### Finding the pressure that gives Ta2Nb5VN8 (P3m1) its desired volume per atom

Calculations with PET-MAD-S 1.6, performed in UPET, are used to locate the pressure at which Ta2Nb5VN8 (P3m1) has a volume per atom of 12.113 Å³, within 0.030 Å³. Within this study, a crystal can be computed at 0, 3, 6, 9 and 12 GPa only.

The search begins at 0 GPa, where the result is 12.716 Å³. It is well established that pressure lowers the volume per atom. As the current result was too high, the setting 6 GPa was the sensible next choice, and it returned 12.388 Å³. On a linear estimate from the last two runs, the target lies near 11.0 GPa. The nearest setting on offer is 12 GPa, with a result of 12.100 Å³. That is close enough to the target of 12.113 Å³, so the search stops after three runs.

For reference, all of the runs discussed so far are collected in the following table, in the sequence in which they were made.

```
pressure (GPa)  volume per atom (Å³)
0                             12.716
6                             12.388
12                            12.100
```